The task is to find which of 10 crystals of space group C222_1 has a band gap of 3.233 eV, within 0.200 eV. The band gap is calculated one candidate at a time with PBEsol in VASP. From earlier calculations, the volume per atom of each candidate is already known:

\begin{tabular}{lr}
\hline
candidate & volume per atom (Å³) \\
\hline
SnSe2 & 34.220 \\
Na2ZnSnO4 & 14.980 \\
La3TaO7 & 14.880 \\
Ba2SiGe3 & 26.736 \\
TiO2 & 24.200 \\
LaN3O9 & 16.284 \\
LuSc2TaO7 & 11.680 \\
SiO2 & 15.381 \\
NaLiAl2O4 & 11.607 \\
Li2BeSiO4 & 9.072 \\
\hline
\end{tabular}

The choice is guided by earlier results for crystals of space group C222_1: in those, a larger volume per atom mostly came with a smaller band gap. The first candidate is SnSe2, and its band gap comes out at 0.722 eV. That is too low, so the next candidate should have a smaller volume per atom: TiO2, with a volume per atom of 24.200 Å³. It gives 3.301 eV. That is close enough to 3.233 eV, so the search stops with this crystal.